### Finding the biaxial strain in the (0001) plane for a set volume per atom in MgGeN2 (R3m)

Here, optB88-vdW calculations in CP2K locate the biaxial strain in the (0001) plane that gives MgGeN2 (R3m) a volume per atom of 12.528 Å³ to within 0.030 Å³. Only the settings -1.5, -0.75, 0, +0.75 and +1.5 % are available for this search.

A first run at -1.5 % returns 12.222 Å³. So far the result is too low, and stretching a crystal usually gives it more volume. The next run therefore uses 0 % and yields 12.534 Å³. This lies within the tolerance, so the search stops here. The runs, interpolated, reach exactly 12.528 Å³ at about -0.029 %.